# Selection of a crystal with a given surface energy from a set of films that contain tin

A surface energy of 1.02 J/m², within 0.04 J/m², is sought among 12 films that contain tin. For this purpose, the candidates are calculated individually with the unnamed plane-wave code at the r2SCAN level. The mean nearest-neighbour distance of each candidate, known from earlier calculations, is listed in the following table.

<table>
<tr><th>candidate</th><th>crystal structure</th><th>film</th><th>mean nearest-neighbour distance (Å)</th></tr>
<tr><td>BeCdSn2P4(100)</td><td>I-4</td><td>14.2 Å</td><td>2.32</td></tr>
<tr><td>CaSnO3(11-20)</td><td>R-3</td><td>11.0 Å</td><td>2.08</td></tr>
<tr><td>Mg2SnO4(100)</td><td>Pbam</td><td>10.4 Å</td><td>2.00</td></tr>
<tr><td>PtSn4(001)</td><td>Ccce</td><td>9.6 Å</td><td>2.69</td></tr>
<tr><td>SnPbSe2(11-20)</td><td>R-3m</td><td>17.3 Å</td><td>2.81</td></tr>
<tr><td>AgSnBi(10-11)</td><td>R-3m</td><td>11.5 Å</td><td>2.87</td></tr>
<tr><td>FeSn(10-11)</td><td>P6/mmm</td><td>11.5 Å</td><td>2.61</td></tr>
<tr><td>Cs2SnCl6(111)</td><td>Fm-3m</td><td>12.4 Å</td><td>2.72</td></tr>
<tr><td>Cu3Sn(0001)</td><td>P6_3/mmc</td><td>8.4 Å</td><td>2.60</td></tr>
<tr><td>CuSn(10-10)</td><td>NiAs type</td><td>3.6 Å</td><td>2.54</td></tr>
<tr><td>TaSn2(101)</td><td>I4/mcm</td><td>8.6 Å</td><td>2.78</td></tr>
<tr><td>InSn(010)</td><td>C2/m</td><td>8.4 Å</td><td>3.21</td></tr>
</table>

For films that contain tin, a larger mean nearest-neighbour distance has been found in earlier results to go mostly with a lower surface energy, and the selection was guided accordingly. The search is started with CaSnO3(11-20), which gives 1.31 J/m². With the result above the target, BeCdSn2P4(100) is selected next for its larger mean nearest-neighbour distance of 2.32 Å. This yields 1.03 J/m². This crystal is thus the one sought, and no further candidates were calculated. In total, two runs were made.